Among 12 crystals that contain tellurium, we want one whose density is 5.75 g/cm³, within 0.10 g/cm³. The density is calculated for each candidate in turn, with PBE+D3(BJ) in VASP 6.6.1. Each candidate's mean atomic mass is known beforehand and is listed here.

<table>
<tr><th>candidate</th><th>structure</th><th>mean atomic mass (u)</th></tr>
<tr><td>TiNbTeS3</td><td>P3m1</td><td>61</td></tr>
<tr><td>NbWTe2S2</td><td>P-6m2</td><td>99</td></tr>
<tr><td>BeTe</td><td>wurtzite</td><td>68</td></tr>
<tr><td>Sb6Te8S</td><td>C2/m</td><td>119</td></tr>
<tr><td>GaSbTe2Se</td><td>C2/m</td><td>105</td></tr>
<tr><td>Bi4Sb2Te6Se3</td><td>Cm</td><td>139</td></tr>
<tr><td>TiSnTe4</td><td>P3m1</td><td>113</td></tr>
<tr><td>Nb4Te7Se</td><td>Pm</td><td>112</td></tr>
<tr><td>Sb2As2Te3S3</td><td>Cm</td><td>87</td></tr>
<tr><td>ZnSiGe2Te2</td><td>R3m</td><td>82</td></tr>
<tr><td>ReMoTe2S2</td><td>P3m1</td><td>100</td></tr>
<tr><td>HfPt2TeSe5</td><td>Cm</td><td>121</td></tr>
</table>

The choice is guided by earlier results for crystals that contain tellurium, where a higher mean atomic mass usually came with a higher density. Starting with TiSnTe4, we get a density of 6.58 g/cm³. The result is above target, so a lower mean atomic mass is called for. NbWTe2S2 has 99 u and comes out at 7.94 g/cm³. NbWTe2S2 moved us further from the target, contrary to the rule of thumb. So mean atomic mass alone does not decide it, and we continue. Since the value is too high, we try TiNbTeS3, which has a lower mean atomic mass of 61 u. Result: 5.04 g/cm³. A linear estimate from the last two points lands at about 70 u for mean atomic mass. The closest remaining candidate is BeTe (68 u), which gives 5.21 g/cm³. Linear estimate from the last two results: a mean atomic mass of about 90 u. Among the candidates left, Sb2As2Te3S3 is closest (87 u) and gives 5.73 g/cm³. This crystal fits the requirement, which wraps up the search after five runs.